We searched for the pressure that brought the lattice parameter b of WMoO6 (Imma) to 7.481 Å, within 0.003 Å, using optB88-vdW calculations in CP2K 2026.2. Only the settings 0, 2, 4 and 6 GPa were accessible to the calculations.

The search began with a run at 0 GPa and a result of 7.517 Å. The result was too high, and it is known that pressure usually shortens the lattice parameters. The search therefore moved to 2 GPa, which gave 7.499 Å. The last two runs, joined by a straight line, pointed to about 4.0 GPa. The next run was therefore made at 4 GPa, the nearest available setting, and gave 7.480 Å. The value fell within the tolerance around the target of 7.481 Å, which ended the search.

Below, the runs are listed in the order they were made.

| pressure (GPa) | b (Å) |
|---|---|
| 0 | 7.517 |
| 2 | 7.499 |
| 4 | 7.480 |